At what biaxial strain in the (001) plane is the density of Hf4TiN5 (I4/mmm) equal to 12.181 g/cm³, within 0.010 g/cm³? We settle this with r2SCAN calculations in VASP 6.6.1. Only the settings -0.5, 0, +0.5 and +1 % can actually be computed here.

Our first calculation is at 0 %, and it gives 12.359 g/cm³. The current value is too high. From physics, stretching a crystal usually lowers its density, so the search moves on to +0.5 %. The result is 12.269 g/cm³. A linear estimate from the last two points puts the target near +0.99 %, so we run at +1 %, the closest setting, and get 12.181 g/cm³. This is within the tolerance, and no further runs are needed.